### Finding the biaxial strain in the (11-20) plane at which AlGaO3 (R3m) reaches a given strain normal to the plane

The task is to find the biaxial strain in the (11-20) plane at which AlGaO3 (R3m) has a strain normal to the plane of -1.200 %, within 0.100 %, using PBE in CP2K. Calculations are available only at the following settings: -1.6, -0.8, +0.8 and +1.6 %.

Starting at +0.8 %, the value comes out as -0.635 %. The value so far is too high. Since a crystal that is stretched in a plane usually gets thinner across it, the next run uses +1.6 %, which gives -1.226 %. The result meets the target of -1.200 % within the tolerance, so no further run is needed. The search took two runs.